The question considered here is which biaxial strain in the (001) plane gives GaP (zinc blende) a minimum direct gap of 1.69 eV, to within 0.01 eV. It is answered with LDA calculations carried out in Elk 10.4.9. Relaxation of the crystal structures was carried out in advance with PBEsol. The set of settings at which calculations were possible is limited to -1, -0.5, 0, +0.5 and +1 %.

The starting point is 0 %, for which the calculation returns 1.66 eV.
This falls below the target. A second calculation, at -0.5 %, is needed to determine the direction of change, and it gives 1.69 eV.
This lies within the tolerance around the target of 1.69 eV, and the search ends after two runs.